The task is to find which of 11 crystals that contain tellurium has a band gap of 2.069 eV, within 0.100 eV. The band gap is calculated for one candidate at a time, with SCAN in VASP 6.6.1.

The volume per atom of each candidate is known from earlier calculations. The table lists these values.

```
candidate          volume per atom (Å³)
K3NaTe2 (P-4m2)                   42.05
Pb3Te2Se (C2/m)                   32.51
Al2PbTe4 (I422)                   32.46
P2Te (P6_3/mmc)                   25.41
YTe (WC type)                     29.48
Mg4Te3Se (P3m1)                   31.59
Pb2TeS (R-3m)                     30.07
Mg2PbTe2Se (Imm2)                 35.08
ScAuTe2 (R-3m)                    32.34
ZnCdTe2 (P3m1)                    31.42
SiTeH2 (P4/mmm)                   15.43
```

For crystals that contain tellurium, earlier results link volume per atom and band gap. A higher value of one mostly comes with a higher value of the other. The choice of candidates follows this.

The first run is for Mg4Te3Se. It gives 2.577 eV. The result is too high. So the search turns to a smaller volume per atom. The choice is YTe, at 29.48 Å³. Its result is 0.000 eV. The straight line through the last two results points to a volume per atom of about 31.17 Å³. The next candidate is ZnCdTe2, at 31.42 Å³. Its value is 1.063 eV. This search found no crystal that meets the target of 2.069 eV. After three runs, the expected volume per atom lies between 31.42 Å³ and 31.59 Å³. None of the candidates not yet tried has a value there. The closest result came from Mg4Te3Se, at 2.577 eV.